Sought among 10 crystals of space group P-42m: a band gap of 0.87 eV, within 0.03 eV. Candidates are calculated one at a time with LDA in GPAW 26.7.0.

Below are the mean nearest-neighbour distances of all candidates, as calculated earlier.

| candidate | mean nearest-neighbour distance (Å) |
|---|---|
| Y2ScAlN4 | 2.032 |
| AlGaIn2N4 | 1.965 |
| In2CdSe4 | 2.583 |
| AlGaIn2As4 | 2.488 |
| Al4SbAsP2 | 2.420 |
| AlGaIn2Sb4 | 2.675 |
| Ga4SbAs2P | 2.430 |
| Al4Bi2SbAs | 2.568 |
| Al2GaBAs4 | 2.241 |
| Si14SnPb | 2.384 |

The search is guided by earlier results for crystals of space group P-42m: where the mean nearest-neighbour distance is larger, the band gap is mostly smaller.

For In2CdSe4, the first candidate, band gap is 0.83 eV.

Since the target is undershot, the next candidate is Al4Bi2SbAs, whose mean nearest-neighbour distance is smaller at 2.568 Å, and it returns 0.41 eV.

The result for Al4Bi2SbAs runs against the rule of thumb, showing that more than mean nearest-neighbour distance matters. The search continues. Since the target is undershot, the next candidate is Al2GaBAs4, whose mean nearest-neighbour distance is smaller at 2.241 Å, and it returns 0.54 eV.

Since the result falls short, the next pick has a smaller mean nearest-neighbour distance: Y2ScAlN4 at 2.032 Å, yielding 0.88 eV.

Match found after four runs: this crystal meets 0.87 eV within tolerance.